What we set out to find was the strain along [100] under uniaxial stress that brought the mean nearest-neighbour distance of ZrO2 (P2_1/c) to 2.0747 Å within 0.0007 Å, using PBEsol calculations in the unnamed plane-wave code. Only the settings -2.4, -1.2, 0, +1.2 and +2.4 % are admissible for the calculations.

We started at 0 % and got 2.0825 Å.

Since stretching a crystal usually moves its atoms apart, and our value was too high, we went to −2.4 % next. It came out at 2.0744 Å. That landed within the tolerance, which ended the search.